**Which of the films that contain sulfur has the wanted minimum direct gap**

Which of 14 films that contain sulfur comes to a minimum direct gap of 1.71 eV, within 0.06 eV, is found by calculating the candidates one after another with LDA in CP2K. Previous calculations have established the mean nearest-neighbour distance of every candidate. These values are collected in the following table.

| candidate | crystal structure | film | mean nearest-neighbour distance (Å) |
|---|---|---|---|
| CdBiS2Cl(001) | Pnma | 12.5 Å | 2.545 |
| ZnAlPS(11-20) | – | 13 Å, P at the surface | 2.294 |
| BiSbTe2S(010) | Pm | 10.5 Å | 2.715 |
| Ti2SO3(101) | – | 10 Å, S at the surface | 1.887 |
| Zn2SeS(11-20) | R3m | 5.8 Å | 2.284 |
| GaInSeS(100) | Pmn2_1 | 7.7 Å | 2.385 |
| Zn3Cd2Se2S3(11-20) | R3m | 5.9 Å | 2.327 |
| Hg2TeS(11-20) | R3m | 4.4 Å | 2.530 |
| KSClO3(001) | – | 7 Å, S at the surface | 1.749 |
| CdPbSeS(11-20) | R3m | 4.0 Å | 2.562 |
| Ge2TeS(010) | Cm | 11.9 Å | 2.505 |
| Ga2Cu2Te3S(110) | – | 8 Å, S at the surface | 2.395 |
| Ge3S2O4(101) | – | 7 Å, S at the surface | 1.925 |
| CdS(10-10) | NiAs type | 9.9 Å | 2.659 |

Earlier results for films that contain sulfur show that those with a larger mean nearest-neighbour distance mostly have a smaller minimum direct gap. This trend guides the choice among the candidates. Starting with CdPbSeS(11-20), we find a minimum direct gap of 2.07 eV. The last result lies above the target, which calls for a larger mean nearest-neighbour distance. The candidate BiSbTe2S(010), at 2.715 Å, yields 0.49 eV. Since the value falls short, the search moves to CdS(10-10), whose mean nearest-neighbour distance of 2.659 Å is smaller. It gives 0.63 eV. No crystal turns up at the end of this search. What the calculations have shown, combined with the rule used to pick candidates, is that the right mean nearest-neighbour distance should fall between 2.562 Å and 2.659 Å. None of the candidates still untested has a value in that interval. Among the three runs carried out, CdPbSeS(11-20) came nearest, at 2.07 eV.